The task is to find the biaxial strain in the (010) plane at which the mean nearest-neighbour distance of Al2GaP3 (C222) reaches 2.347 Å, within 0.001 Å. This is determined by calculations with PBEsol in VASP 6.6.1. Settings other than -3, -2, -1 and 0 % cannot be run.

The first run, at 0 %, gives 2.363 Å. So far the value is too high. It is known that stretching a crystal usually moves its atoms apart. The next setting is therefore -2 %, which gives 2.347 Å. The result is within the tolerance, so no further runs are needed. Total: two runs.